What biaxial strain in the (001) plane brings the volume per atom of TiGa (P4/mmm) to 14.96 Å³? We accept anything within 0.05 Å³ and find it with PET-MAD-S 1.6 calculations in UPET. The list of possible settings is short: -2.4, -1.2, 0, +1.2 and +2.4 %. Nothing outside that list can be run.

We begin at +1.2 %, which gives 15.70 Å³.

Here the physics tells us where to go: stretching a crystal usually gives it more volume. Our value is too high, so we step to 0 % and get 15.48 Å³.

From the last two runs, a linear estimate says about -2.8 %. We go to -2.4 %, as close as we can get, and the result is 14.99 Å³.

Close enough, so no further runs are needed.